## Ni3PdSi3Ge (Pm): the strain along [010] under uniaxial stress required for a given transverse strain

Calculations with PET-OMat-S in UPET 0.3.1 were used to find the strain along [010] under uniaxial stress at which Ni3PdSi3Ge (Pm) has a transverse strain of -0.4 %, within 0.1 %. No runs can be made at settings other than -2, -1, +1 and +2 %.

The first run, at +2 %, gave -0.8 %. So far the value is too low. The next setting, -1 %, was picked on the side indicated by the fact that a crystal that is stretched in one direction usually shrinks across it, and it gave 0.5 %. From a straight line through the last two runs, the target is expected at about +1.1 %. The closest available setting is +1 %, and it gave -0.3 %. With this result the target of -0.4 % is reached within the tolerance, and the search was ended after three runs.